Using PET-OMat-S in UPET 0.3.1, I searched for the pressure at which ScAuGe (P6_3mc) has a lattice parameter c of 6.78 Å, with a tolerance of 0.01 Å. In practice, runs were possible at the following settings and no others: 0, 2.5, 5 and 10 GPa.

Starting at 10 GPa gives a value of 6.63 Å.

It is known that pressure usually shortens the lattice parameters. As the result up to this point was too low, this pointed towards 2.5 GPa, which gave 6.83 Å.

A straight line through the last two runs reaches the target at about 4.4 GPa. The nearest available setting is 5 GPa, which gives 6.76 Å.

The search found no setting within the tolerance. The results for 2.5 GPa and 5 GPa, which are neighbours, lie on either side of the target of 6.78 Å. Of these, 5 GPa is closer, with 6.76 Å. By linear interpolation, the target would be reached at about 4.3 GPa.